**Searching films with (010) faces that contain selenium for a wanted ionisation energy**

Using GPAW with PBEsol, candidates from 11 films with (010) faces that contain selenium are calculated one by one until the ionisation energy matches 5.406 eV within 0.060 eV. Before starting, look at the band gap of the candidates, which earlier calculations provide:

\begin{tabular}{lrrr}
\hline
candidate & crystal structure & film & band gap (eV) \\
\hline
ZnCd3Se4(010) & Cm & 6.3 Å & 1.8 \\
CdHg2Te2Se(010) & – & 14 Å, Se at the surface & 0.4 \\
PdSeS(010) & P2\_12\_12\_1 & 8.6 Å & 0.1 \\
Ga2Se3(010) & – & 12 Å, Se at the surface & 1.3 \\
GePbSeS(010) & Pmn2\_1 & 11.5 Å & 0.6 \\
Ge4Sn2Te3Se3(010) & Cm & 6.3 Å & 0.5 \\
Sn3Te2Se(010) & C2/m & 13.1 Å & 0.3 \\
Bi2Sb2Te5Se(010) & Cm & 4.3 Å & 1.2 \\
ZnCd3Se3S(010) & Cm & 4.2 Å & 2.3 \\
Ge3Sn2Te3Se2(010) & Cm & 8.3 Å & 0.5 \\
Mg3Se2S(010) & Cmc2\_1 & 10.8 Å & 2.7 \\
\hline
\end{tabular}

For films with (010) faces that contain selenium, the band gap and the ionisation energy mostly rise together in earlier results, with a larger band gap going with a higher ionisation energy. The choice below follows this.

1. As a first candidate, Ge4Sn2Te3Se3(010) gives 4.753 eV.
2. The result is too low, so the search moves to a larger band gap. For Bi2Sb2Te5Se(010), with 1.2 eV, the value is 4.809 eV.
3. With the value below the target, ZnCd3Se4(010) is chosen for its larger band gap of 1.8 eV. It yields 5.849 eV.
4. A straight line through the last two results puts the target at a band gap of about 1.5 eV. Among the candidates left, Ga2Se3(010) comes nearest (1.3 eV), and it gives 5.396 eV.

This crystal matches the target of 5.406 eV within the tolerance, so it is the one we were looking for.